### Searching crystals that contain arsenic for a crystal with a chosen density

The task is to pick out, among 10 crystals that contain arsenic, one with a density of 6.6 g/cm³, within 0.1 g/cm³. Each candidate is calculated in turn with PBE in CP2K 2026.2.

The table below lists the mean atomic mass of each candidate, which is already known.

```
candidate	structure	mean atomic mass (u)
InAs	Pmmn	95
Zr7As4O8	P-1	56
TaNbAsP	Imm2	95
AlGaInAs3	Cm	73
Al3Ga2As2P3	Cm	46
InBSbAs	Pmm2	81
BiAs	NiAs type	142
AlGa2Sb2As	Imm2	81
Ga3AlAs4	P-43m	67
GaIn3AsP3	Pmm2	73
```

Earlier results for crystals that contain arsenic offer a useful guide: among them, a higher mean atomic mass mostly goes with a higher density. That pattern shapes the choice of which candidate to try.

The calculation begins with AlGa2Sb2As and returns 4.8 g/cm³. The result falls short, which calls for a crystal with a higher mean atomic mass. The choice falls on InAs, at 95 u, and the calculation gives 6.7 g/cm³. InAs delivers 6.7 g/cm³, within range of 6.6 g/cm³, which brings the search to an end.